Exercise: searching crystals of space group I-4m2 that contain sulfur for a wanted minimum direct gap

The task is to find, among 11 crystals of space group I-4m2 that contain sulfur, a crystal whose minimum direct gap is 0.51 eV. A deviation of 0.09 eV is allowed. The calculations use PBE in FLEUR MaX-R8.1, one crystal after another. Structure relaxation was done earlier, with PBEsol. The table lists the known mean atomic mass of each candidate.

```json
[
  {"candidate": "Hg2PbSeS2", "mean atomic mass (u)": 125.25},
  {"candidate": "NaLiZnS2", "mean atomic mass (u)": 31.89},
  {"candidate": "ZnCd2S3", "mean atomic mass (u)": 64.40},
  {"candidate": "MgZn2Se2S", "mean atomic mass (u)": 57.51},
  {"candidate": "Mg3Se2S", "mean atomic mass (u)": 43.82},
  {"candidate": "Mg4CdS5", "mean atomic mass (u)": 36.99},
  {"candidate": "ZrHfS4", "mean atomic mass (u)": 66.33},
  {"candidate": "LiZnAgS2", "mean atomic mass (u)": 48.86},
  {"candidate": "Zn2HgSe2S", "mean atomic mass (u)": 86.89},
  {"candidate": "Cd3Se2S", "mean atomic mass (u)": 87.87},
  {"candidate": "KLiZnS2", "mean atomic mass (u)": 35.11}
]
```

To choose, we look at earlier results for crystals of space group I-4m2 that contain sulfur. There, a smaller minimum direct gap mostly goes with a higher mean atomic mass.

We start with KLiZnS2. The result is 2.66 eV.

The value exceeds the target. Next is Cd3Se2S, with a higher mean atomic mass, namely 87.87 u. The calculation gives 0.73 eV.

We are too high. A crystal with a higher mean atomic mass should help. Hg2PbSeS2 has 125.25 u and gives 0.54 eV.

This crystal is the one we were looking for.